Maximum zone-centre phonon frequency without LO shift across crystals of space group P3m1: locating a match

Task: among 12 crystals of space group P3m1, find one with a maximum zone-centre phonon frequency without LO shift of 902.5 cm⁻¹, within 20.0 cm⁻¹. The maximum zone-centre phonon frequency without LO shift is calculated one candidate at a time with PBE+D3(BJ) in the unnamed code. The mean atomic mass is already known for every candidate:

| candidate | mean atomic mass (u) |
|---|---|
| Re2SeS3 | 91 |
| Al4Te2SeS | 59 |
| MgCdPI | 74 |
| Nb2Te3Se | 108 |
| SiPbN2 | 66 |
| NbWSeS3 | 75 |
| ZrNb2SnS8 | 54 |
| Ga4Te2SeS | 81 |
| Ga8Se5S3 | 66 |
| NaInBr4 | 76 |
| Al8Se5S3 | 44 |
| SiGeN2 | 32 |

In earlier results on crystals of space group P3m1, mean atomic masses and maximum zone-centre phonon frequencies without LO shift mostly move in opposite directions: a higher mean atomic mass, a lower maximum zone-centre phonon frequency without LO shift. That guides the choice. First up: Nb2Te3Se. Result: 269.9 cm⁻¹. Too low. A crystal with a lower mean atomic mass comes next: ZrNb2SnS8, at 54 u. It gives 379.9 cm⁻¹. The last result is below the target, so the search moves to a lower mean atomic mass. SiGeN2, with 32 u, gives 893.0 cm⁻¹. This is the crystal that was looked for.